## The thickness of a film with (10-10) faces at which V2C (CdI2 type) reaches the mean nearest-neighbour distance I was after

My question here is simple: what thickness of a film with (10-10) faces brings the mean nearest-neighbour distance of V2C (CdI2 type) to 2.0035 Å, give or take 0.0010 Å? To find out, I ran PET-OMat-S calculations in UPET. The settings available to me were limited to 5, 7.5, 9.9 and 12.4 Å.

At 5 Å, the result is 1.9745 Å. Because I had started at an extreme setting and fallen short, there was only one direction left to go. I moved to 7.5 Å and obtained 1.9907 Å. Still not there, although the trend is right. A step further, to 9.9 Å, gives 1.9990 Å. I moved the right way but fell short, so next came 12.4 Å, which gives 2.0042 Å. Since this is within the tolerance, there was no need for another run.